# Search over biaxial strain in the (001) plane for a target isotopically pure lattice thermal conductivity at 300 K of CaSe (rock salt)

For CaSe (rock salt), the biaxial strain in the (001) plane is sought at which the isotopically pure lattice thermal conductivity at 300 K equals 19.9 W/(m K) to within 0.2 W/(m K). The runs were made in UPET 0.3.1 with PET-MAD-S 1.6. The choice of setting is confined to -3, -2, -1 and 0 %, as runs cannot be performed anywhere else.

A first run was made at 0 %, giving 15.9 W/(m K). The first run used an extreme setting and gave too low a value. The search can therefore proceed in one direction only, and -1 % is selected next. The result is 17.1 W/(m K). A straight line through the last two runs reaches the target at about -3.3 %. The nearest available setting, -3 %, was run next and gave 19.9 W/(m K). As the target is reached within the tolerance, the search is stopped. Three runs were made in all.